**The density across crystals that contain sulfur and a match to the target**

My goal was to find, among 13 crystals that contain sulfur, one whose density comes to 4.1 g/cm³ within 0.1 g/cm³. I ran PBEsol calculations in GPAW for one candidate at a time. Here are the candidates with their mean atomic mass, which I had beforehand:

| candidate | structure | mean atomic mass (u) |
|---|---|---|
| Cd2SeS | Pmn2_1 | 83.96 |
| Cu2HgGeTe3S | Cm | 101.90 |
| AlGa3Te2S4 | Cm | 61.96 |
| Ti2SO | Imm2 | 35.95 |
| AlInS3 | Cm | 47.60 |
| Cd2TeS | P-4m2 | 96.12 |
| NaHS | P2_1/m | 18.69 |
| CuInS2 | P-4m2 | 60.62 |
| Ga2CdS4 | Ama2 | 54.30 |
| BeCdSeS | P3m1 | 58.11 |
| NaYSO | Pmm2 | 39.99 |
| Cd8Se5S3 | P2/m | 86.89 |
| Mg3Cu2P2S | P4/mmm | 36.75 |

I chose with one rule in mind: for crystals that contain sulfur, earlier results show the mean atomic mass and the density mostly rise together, so a higher mean atomic mass points to a higher density. For AlInS3, my first calculation, I got 3.8 g/cm³. As the last result was too low, the search moved to a higher mean atomic mass and took Ga2CdS4 (54.30 u), giving 4.0 g/cm³. So this is the crystal I was looking for, and I stopped after two runs.